This entry records a search for the biaxial strain in the (001) plane that brings the maximum zone-centre phonon frequency without LO shift of InN (zinc blende) to 499.3 cm⁻¹, with a tolerance of 3.0 cm⁻¹. Each run uses LDA in VASP. The settings open to calculation are limited to -3, -2, -1 and 0 %.

The initial calculation, at 0 %, returns 466.2 cm⁻¹. With the first result too low at an end of the range, only one side of the settings was left to try. Setting −2 % came next and yielded 491.8 cm⁻¹. The last two runs, joined by a straight line, reach the target at approximately −2.6 %. The next run is therefore at −3 %, which gives 504.8 cm⁻¹. No setting meets the tolerance. The target of 499.3 cm⁻¹ lies between the results for the neighbouring settings −3 % and −2 %, but neither is close enough. The nearer is −3 %, with 504.8 cm⁻¹, and a straight line between the two results reaches the target at about −2.6 %.